To find the biaxial strain in its plane at which GeSe (single layer) has an ionisation energy of 4.415 eV within 0.020 eV, runs at several settings are calculated with LDA in GPAW 26.7.0. Calculations are available only at 0, +0.5, +1 and +1.5 %.

A first run at +1 % yields 4.552 eV.
Too high so far. A second run at +1.5 % is needed to see which way to go, and it gives 4.634 eV.
On a straight line through the last two runs, the target falls at roughly +0.16 %. The next run is therefore at 0 %, which gives 4.380 eV.
Since the target falls between the values at 0 % and +1 %, a run is made at +0.5 %, which lies in between. It gives 4.467 eV.
The settings 0 % and +0.5 % are neighbours, and the target of 4.415 eV lies between their results, yet neither result falls within the tolerance. The closer of the two is 0 %, with 4.380 eV. A straight line between the two results would reach the target at about +0.20 %.

The table below lists all of these runs in the order in which they were made.

```
strain (%)	ionisation energy (eV)
1	4.552
1.5	4.634
0	4.380
0.5	4.467
```